**Screening of crystals that contain zinc by formation energy**

A formation energy of -1.9841 eV/atom, within 0.0700 eV/atom, was sought among 10 crystals that contain zinc by calculating one candidate at a time with PBEsol+D3(BJ) in SIESTA. For each candidate, the volume per atom is known from previous calculations and is shown in the table below.

| candidate | volume per atom (Å³) |
|---|---|
| Zn2BrCl3 (P-6m2) | 24.59 |
| Zn2SeS (F-43m) | 20.77 |
| Zn7Se3S4 (R3m) | 19.93 |
| Cu2ZnSnSe4 (I-4) | 22.61 |
| ZnCdTe2 (P3m1) | 30.46 |
| ZnHgF4 (Cmmm) | 13.87 |
| ZnCdAsI (P3m1) | 27.73 |
| Zn3Hg3Te5S (P3m1) | 29.26 |
| ZnSnO2 (P2_1/m) | 14.38 |
| MgZnO2 (P3m1) | 11.68 |

Earlier results for crystals that contain zinc show that those with a larger volume per atom mostly have a higher formation energy. This relation was used to guide the choice of candidates.

For Cu2ZnSnSe4, the first candidate, the calculation gave -0.2104 eV/atom. This result is too high, so a candidate with a smaller volume per atom was taken next: MgZnO2, with a volume per atom of 11.68 Å³. It gave -2.1557 eV/atom. A straight line through the last two results places the target at a volume per atom of about 12.64 Å³. Of the remaining candidates, ZnHgF4 comes nearest (13.87 Å³), and it gave -1.9424 eV/atom. With this, the sought crystal was found after three runs in total.